This search seeks the biaxial strain in the (0001) plane at which the density of WSe2 (P6_3/mmc) equals 9.174 g/cm³ within 0.020 g/cm³, computed with rev-vdW-DF2 in Quantum ESPRESSO. The accessible settings are restricted to 0, +0.75, +1.5 and +2.25 %.

The run at +2.25 % returns 8.861 g/cm³. With the value too low, the next step follows from physics: stretching a crystal usually lowers its density. Hence +0.75 %, giving 9.066 g/cm³. A linear estimate from the last two runs points to about −0.04 %. We run the nearest setting, 0 %, and obtain 9.170 g/cm³. This is within tolerance of the target, and no further runs are needed.